For IrMoO5 (Amm2), the biaxial strain in the (001) plane is sought at which the density equals 6.419 g/cm³ to within 0.020 g/cm³. The runs were made in Quantum ESPRESSO with PBEsol. For this question, results can be obtained at 0, +1.2, +2.4 and +3.6 % only.

A first run was made at +1.2 %, giving 6.660 g/cm³. The value obtained so far is too high. Since stretching a crystal usually lowers its density, the next run is made with +2.4 %, which gives 6.536 g/cm³. A linear estimate from the last two runs places the target near +3.5 %. The closest available setting is +3.6 %, where 6.415 g/cm³ was obtained. This agrees with the target of 6.419 g/cm³ within the tolerance. The search is therefore completed, after three runs.

A summary of all runs is given below, arranged in the order of their execution.

| strain (%) | density (g/cm³) |
|---|---|
| 1.2 | 6.660 |
| 2.4 | 6.536 |
| 3.6 | 6.415 |